**On the strain along [1-100] under uniaxial stress required for a given band gap of Zn2CdS3 (P3m1)**

The aim is to find the strain along [1-100] under uniaxial stress at which the band gap of Zn2CdS3 (P3m1) equals 1.27 eV, within a tolerance of 0.01 eV. The calculations use PBE in GPAW. The set of settings at which calculations were possible is limited to -3.6, -2.4, -1.2 and 0 %.

Calculated at 0 %, the value is 1.39 eV. A value that is too high at an extreme setting leaves only one direction open. Accordingly, -1.2 % was examined next, and it gave 1.35 eV. A straight line through the preceding two runs meets the target at approximately -3.6 %. Since -3.6 % is the nearest setting available, the calculation is made there, giving 1.27 eV. With this result inside the tolerance, the search is complete after three runs.